Using PBE in VASP, we look for the share of Sb replaced by As at which MnSb (NiAs type) has a volume per atom of 20.2 Å³, give or take 0.2 Å³. Calculations are available only at the following settings: 0, 25, 50, 75 and 100 %.

The first run, at 25 %, gives 19.3 Å³. Since the result is too low and a single point says nothing about the direction, we add a run at 0 %, which gives 20.3 Å³. Since this is close enough to 20.2 Å³, within the tolerance, no further runs are needed. The search took two runs in total.